Among 8 crystals of two elements, we look for one with a Fermi velocity of 5.20 ×10⁵ m/s, to within 0.10 ×10⁵ m/s. Candidates are calculated one after another with LDA in FLEUR MaX-R8.1. The geometries are those obtained by relaxing each crystal with PBE+D3(BJ).

The table below lists the mean atomic mass of every candidate, known beforehand.

```
candidate  structure  mean atomic mass (u)
NbO2       CdI2 type                  41.6
Ca2O            R-3m                  32.1
CuSn2         I4/mmm                 100.3
TaTe2           R-3m                 145.4
NbS2            R-3m                  52.3
NbS2             R3m                  52.3
TaS2             R3m                  81.7
ZnSe       rock salt                  72.2
```

Among crystals of two elements, a higher mean atomic mass mostly goes with a higher Fermi velocity, as earlier results show. The search uses this to pick candidates. The first candidate is CuSn2, with a Fermi velocity of 10.02 ×10⁵ m/s. Too high, so we move to a lower mean atomic mass. For Ca2O, with 32.1 u, the result is 2.34 ×10⁵ m/s. This is too low, so the next candidate has a higher mean atomic mass: ZnSe, at 72.2 u. It gives 5.15 ×10⁵ m/s. Its value matches the target of 5.20 ×10⁵ m/s within the tolerance, so this is the crystal we were looking for.